We searched for the pressure that brought the lattice parameter a of ZrTiW3C5 (R3m) to 3.103 Å, to within 0.002 Å, using PBEsol calculations in Quantum ESPRESSO 7.5. Only a fixed set of settings was available for the simulations: 0, 3, 6 and 12 GPa.

The first run, at 0 GPa, gave 3.112 Å.

With the current value too high, the search drew on a basic fact: pressure usually shortens the lattice parameters. Following it, the next run was made at 3 GPa and gave 3.103 Å. That was close enough to 3.103 Å, and the search ended after two runs.